How the volume per atom of MgZn2O3 (Cm) depends on biaxial strain in the (001) plane: status of the search

The question for MgZn2O3 (Cm) is at which biaxial strain in the (001) plane its volume per atom reaches 11.53 Å³, within 0.01 Å³. I am answering it with LDA calculations in Quantum ESPRESSO 7.5. I can only run calculations at the following settings: -1.5, -0.75, 0, +0.75 and +1.5 %.

I started at 0 %, which gives 11.41 Å³. The value so far was too low. Since stretching a crystal usually gives it more volume, I moved to +0.75 %, on the side this points to, and obtained 11.47 Å³.

Drawing a straight line through the last two results, I estimate the target at roughly +1.50 %. I ran the closest available setting, +1.5 %, and got 11.54 Å³. This is within the tolerance, so I stopped the search after three runs.